The aim is to find, among 8 crystals of space group Cmmm that contain nickel, one with a shear modulus of 61.26 GPa to within 0.30 GPa. Each candidate was calculated in turn with EAM in LAMMPS 22 Jul 2025. The mean nearest-neighbour distance of each candidate is already known from earlier calculations:

```
candidate,mean nearest-neighbour distance (Å)
CoNiPd2,2.6368
Co2NiPd,2.5824
Fe2Ni2PdPt3,2.5976
Fe4Co3Ni,2.4560
CoNi2Pt,2.5342
Co3Ni2Pd5,2.6365
CoNiPdPt,2.5504
NiAg3,2.8186
```

The choice is guided by earlier results for crystals of space group Cmmm that contain nickel: in these, a larger mean nearest-neighbour distance usually comes with a lower shear modulus.

First up is CoNiPd2: its shear modulus comes out at 56.33 GPa.

That is too low, so next is a crystal with a smaller mean nearest-neighbour distance: CoNiPdPt, at 2.5504 Å. It gives 54.06 GPa.

With CoNiPdPt the result drifted away from the target, against expectation from the mean nearest-neighbour distance. So the mean nearest-neighbour distance is not all that counts, and we went on. Since the value falls short, we chose Fe4Co3Ni, with a smaller mean nearest-neighbour distance of 2.4560 Å, and obtained 61.27 GPa.

This is the crystal sought, so the search ends here.